# Tuning the volume per atom of BN (wurtzite) by share of N replaced by P

This search determines the share of N replaced by P that gives BN (wurtzite) a volume per atom of 6.3 Å³ within 0.2 Å³. Each run is a PBEsol calculation in GPAW. Results can be obtained for 0, 16.7, 50, 83.3 and 100 %, and for no setting in between or beyond.

Starting at 16.7 %, the result is 6.8 Å³. A second run at 83.3 % is needed to establish the direction, since the first value is too high. It gives 10.5 Å³.

A linear estimate based on the last two runs gives roughly 8 %. The next run uses 0 %, nearest to that, and yields 5.9 Å³. No setting meets the target. 0 % and 16.7 % are neighbouring settings whose results bracket 6.3 Å³, but neither lies within the tolerance. The closer one is 0 %, with 5.9 Å³. A straight line between the two results reaches 6.3 Å³ at about 7 %.

For reference, all runs are tabulated below in the order of execution.

<table>
<tr><th>share replaced (%)</th><th>volume per atom (Å³)</th></tr>
<tr><td>16.7</td><td>6.8</td></tr>
<tr><td>83.3</td><td>10.5</td></tr>
<tr><td>0</td><td>5.9</td></tr>
</table>